Question for this entry: at which strain along [010] under uniaxial stress does the minimum direct gap of Sb4Se3S3 (Pm) come to 1.190 eV (within 0.003 eV)? I answer it with r2SCAN runs in GPAW. The structures are not relaxed at this level. I took them from an r2SCAN+D3(BJ) relaxation done beforehand. My runs have to be done at one of -0.5, 0, +0.5 and +1 %.

Starting at 0 %, I get 1.196 eV.
The value is above the target. To find out which way to move, I ran +0.5 %, which gives 1.188 eV.
Close enough to 1.190 eV. Search done.